# A crystal with a set electron affinity among films with (11-20) faces that contain tellurium

Looking among 12 films with (11-20) faces that contain tellurium for an electron affinity of 3.59 eV within 0.03 eV. Electron affinity is calculated for one candidate at a time, with PBE in VASP 6.6.1. Geometries come from an earlier relaxation with PBEsol.

The table gives the band gap of each candidate, taken from earlier calculations.

| candidate | crystal structure | film | band gap (eV) |
|---|---|---|---|
| GePb4Te4Se(11-20) | R3m | 8.8 Å | 0.79 |
| Sc2TeSeO(11-20) | R3m | 5.5 Å | 1.36 |
| ZnCdTe2(11-20) | – | 9 Å, Te at the surface | 1.64 |
| CdHgTeSe(11-20) | – | 9 Å, Se at the surface | 0.75 |
| CdHgTeS(11-20) | R3m | 8.7 Å | 0.94 |
| Cd2TeSe(11-20) | R3m | 4.5 Å | 1.95 |
| GeSnTeSe(11-20) | R3m | 4.2 Å | 0.79 |
| AlInTeC(11-20) | R3m | 3.9 Å | 1.40 |
| AlAgTe2(11-20) | P3m1 | 8.8 Å | 1.20 |
| Zn2Cd2Te3Se(11-20) | – | 9 Å, Se at the surface | 1.49 |
| MgCd4Te2Se3(11-20) | R3m | 8.8 Å | 1.57 |
| CdPbTeSe(11-20) | R3m | 6.4 Å | 1.63 |

In earlier results for films with (11-20) faces that contain tellurium, the electron affinity is mostly smaller when the band gap is larger. This is used to pick candidates.

First candidate: CdHgTeSe(11-20), electron affinity 4.55 eV. This is too high, so a crystal with a larger band gap is taken next: Cd2TeSe(11-20), whose band gap is 1.95 eV. It gives 3.54 eV. The value lies below the target, and a candidate with a smaller band gap is taken: ZnCdTe2(11-20) (1.64 eV), which gives 3.59 eV. This crystal lies within tolerance of the target, and the search is complete.